### Screening of crystals of space group P-43m with respect to band gap

The aim was to find which of 12 crystals of space group P-43m has a band gap of 2.06 eV to within 0.08 eV. Candidates were calculated one after another with VASP 6.6.1 at the PBE level.

Values of the formation energy are available from earlier calculations for all candidates and are collected in the following table.

```
candidate	formation energy (eV/atom)
Na3CuBr4	-1.26
Ta4Ge3C	0.67
Fe4N	0.26
NbCu3Se4	-0.53
Mg4Te3Se	-0.96
Ag3AuCl4	-0.32
Si3Sn5	0.14
GaIn3Sb4	-0.12
Rb4MoSe4	-0.82
Al4P3N	-0.65
Hf4Ni4Si3Ge	-0.78
Li3SbS4	-0.79
```

For crystals of space group P-43m, earlier results indicate that the band gap is mostly smaller when the formation energy is higher. This relation was applied in selecting the candidates. The first candidate was Fe4N, for which a band gap of 0.00 eV was obtained. As the value was too low, Mg4Te3Se was taken next because of its lower formation energy of -0.96 eV/atom. A value of 2.08 eV was obtained. Since this result lies within the tolerance, the search was concluded with this crystal.